We have 9 crystals of space group Pm. We want one whose mean nearest-neighbour distance is 2.691 Å, give or take 0.010 Å. Candidates are calculated one by one with rev-vdW-DF2 in VASP. We start from the mean atomic mass, which is known for all candidates:

```
candidate    mean atomic mass (u)
Ge7SnSe5S3                  69.88
PdPtTe2S2                  103.47
ZrHfSn2S8                   63.63
Al3B5As8                    45.90
Ge2Sb4Te5S3                 97.61
Ge3PbTe3S                  104.99
Ge5Sn3Se4S4                 72.71
CuGeSeS                     61.80
Zn3SnTe2Se2                 91.00
```

In crystals of space group Pm, mean atomic mass and mean nearest-neighbour distance mostly move together. Those with a higher mean atomic mass tend to have a larger mean nearest-neighbour distance. We choose with this in mind.

1. Our first choice is Ge5Sn3Se4S4. The calculation gives 2.537 Å.
2. This is below the target. Next comes Zn3SnTe2Se2, whose mean atomic mass is higher: 91.00 u. It gives 2.694 Å.

This crystal meets the target of 2.691 Å. The search is complete.